A volume per atom of 19.494 Å³, within 0.100 Å³, was sought for SiS2 (P3_221) by varying the pressure. All runs were performed with PBEsol in the unnamed code. Only the values 0, 1.5, 3 and 4.5 GPa can be sampled in the calculations.

The first run, at 0 GPa, gave 21.006 Å³. Because pressure lowers the volume per atom, a value that is too high indicates on which side the next setting should lie. Accordingly, 3 GPa was tried, with a result of 19.477 Å³.

The target of 19.494 Å³ was thus met within the tolerance, and no further runs were made. Exactly 19.494 Å³ would be obtained at about 2.97 GPa, according to interpolation between the runs.